I used rev-vdW-DF2 in CP2K 2026.2 to find which of 11 crystals that contain nitrogen reaches an effective hole mass of 1.24 mₑ. The tolerance was 0.04 mₑ, and each run covered one candidate. The structures were not relaxed with the method used here. That step was done with PBEsol.

The minimum direct gap of every candidate is already known from earlier calculations. I have listed them below.

```
candidate   structure  minimum direct gap (eV)
B2PN            P-4m2                    0.511
YSc2InN4         P2/m                    0.768
ZrHf2N4           R3m                    0.941
Al2GaIn3N6         Cm                    0.916
TaNO             C2/m                    2.521
ZrSn2N4           R3m                    1.130
YSc2Al2N5        Immm                    0.800
YScAlN3          P3m1                    2.566
Nb3Al3N8           Pm                    2.020
Si5GeN8            Pm                    4.357
Sc2AlGa2N5        R3m                    1.347
```

Among crystals that contain nitrogen, a larger minimum direct gap mostly goes with a larger effective hole mass. That is what earlier results show. It guided my choice here.

I started with YSc2InN4, which gives 0.40 mₑ. The value is too low. Next came YScAlN3, with a larger minimum direct gap of 2.566 eV. That gives 1.97 mₑ. A straight line through the last two results puts the target at a minimum direct gap of about 1.730 eV. Nb3Al3N8 comes nearest among those left, at 2.020 eV. It gives 1.27 mₑ. That matches the target of 1.24 mₑ. The search ends with this crystal, after three runs.